I looked for a crystal among 11 films that contain silicon with a work function of 4.91 eV, give or take 0.02 eV. Each candidate was calculated in turn with PBEsol in CP2K 2026.2.

I collected the mean nearest-neighbour distance of the candidates from earlier calculations in this table:

| candidate | crystal structure | film | mean nearest-neighbour distance (Å) |
|---|---|---|---|
| Si2GeC(11-20) | R3m | 5.1 Å | 2.0057 |
| NiIrSi2(100) | Pmn2_1 | 5.2 Å | 2.3016 |
| Co2NiSi6(100) | Immm | 5.6 Å | 2.2962 |
| PdPtSi2(010) | P2_1/m | 7.1 Å | 2.3873 |
| Pd2SiGe(100) | Pmn2_1 | 7.0 Å | 2.4227 |
| NbCrSi4(0001) | – | 9 Å, Cr at the surface | 2.5293 |
| TiIrSi2(001) | P2_1/m | 18.1 Å | 2.4145 |
| LaTiSi2(100) | Pmn2_1 | 5.6 Å | 2.6164 |
| TaSi2(001) | Fddd | 10.8 Å | 2.5702 |
| CoNiSi4(11-20) | R-3m | 5.7 Å | 2.3003 |
| Si3Ge4Sn2C(010) | Imm2 | 6.0 Å | 2.3731 |

The choice follows a trend seen earlier among films that contain silicon, where a larger mean nearest-neighbour distance mostly goes with a smaller work function. For Si3Ge4Sn2C(010), the first one I calculated, the work function is 4.63 eV. Since the result is below the target, I picked Co2NiSi6(100), with a smaller mean nearest-neighbour distance of 2.2962 Å. Its result is 4.97 eV. Drawing a straight line through the last two results points to a mean nearest-neighbour distance near 2.3098 Å. I ran NiIrSi2(100), with 2.3016 Å, and got 4.91 eV. This crystal is the match, and the search is finished after three runs.